# Searching crystals that contain germanium for a given band gap

Here the search is over 12 crystals that contain germanium for a band gap of 1.05 eV, allowing 0.20 eV. The calculations are done one at a time with MS2 in VASP. The atomic positions and cell shapes were taken from a prior r2SCAN relaxation.

As a guide, the mean atomic mass of all candidates is listed here.

| candidate | mean atomic mass (u) |
|---|---|
| Si3Ge5 (Cm) | 55.93 |
| TiCo6Si3Ge3 (P-6m2) | 54.12 |
| Sc2GeS4 (Cccm) | 41.54 |
| Si3Ge3N8 (P31c) | 29.59 |
| HfCo6Si3Ge3 (P-6m2) | 64.17 |
| Mg2GeSnSe6 (R3) | 71.38 |
| SiGe3Sn2 (Cm) | 80.57 |
| Mg4SiGeO8 (P3m1) | 23.28 |
| Zr2HfTiSi4Ge4 (C2) | 67.64 |
| MgHgGe2As4 (I-4) | 83.73 |
| Y2Ge2O7 (C2/m) | 39.55 |
| HfGeN2 (C2/m) | 69.78 |

Earlier results for crystals that contain germanium suggest that a higher mean atomic mass usually goes with a smaller band gap, and we use that to guide the choice.

First up is SiGe3Sn2, and its band gap is 0.00 eV.

This is too low. Going to a lower mean atomic mass leads to HfGeN2, at 69.78 u, which gives 0.00 eV.

Since the result is too low, I moved to a crystal with a lower mean atomic mass, namely Si3Ge5 (55.93 u), which gives 0.60 eV.

From a straight line through the two most recent results, the target should sit at a mean atomic mass of about 45.54 u. The best match left is Sc2GeS4 at 41.54 u, giving 1.16 eV.

This crystal matches the target within tolerance, which ends the search.